# Finding a crystal with a chosen electronic permittivity among crystals that contain calcium

The aim is to find, among 13 crystals that contain calcium, one with an electronic permittivity of 5.29 within 0.20. Candidates are calculated one at a time with PBEsol in VASP 6.6.1.

From earlier calculations, the candidates have the following values of band gap.

| candidate | band gap (eV) |
|---|---|
| Ca2ScNbO6 (Pmm2) | 2.4 |
| CaWPb2O6 (Fm-3m) | 2.3 |
| Ca2BrCl3 (Pm) | 4.8 |
| Ca2MgS3 (P-3m1) | 2.3 |
| CaPbO3 (R-3) | 1.5 |
| Ca2PCl (P3m1) | 1.9 |
| BaCaTi2O6 (Fm-3m) | 1.8 |
| CaAgTeF (P4/nmm) | 1.3 |
| Ca3PbF8 (Pm-3m) | 4.9 |
| K2CaC2O6 (R-3m) | 4.4 |
| SrCaTi2O6 (Amm2) | 2.0 |
| SrCaZrTiO6 (F-43m) | 2.4 |
| SrCaNF (R3m) | 1.8 |

Among crystals that contain calcium, a larger band gap has in earlier results mostly gone with a lower electronic permittivity. The search makes use of this.

1. The calculation for CaAgTeF, the first candidate, gives an electronic permittivity of 7.31.
2. The value lies above the target. The next candidate has a larger band gap: SrCaZrTiO6, at 2.4 eV, which gives 5.35.

This matches the target of 5.29 within the tolerance, so the search is complete.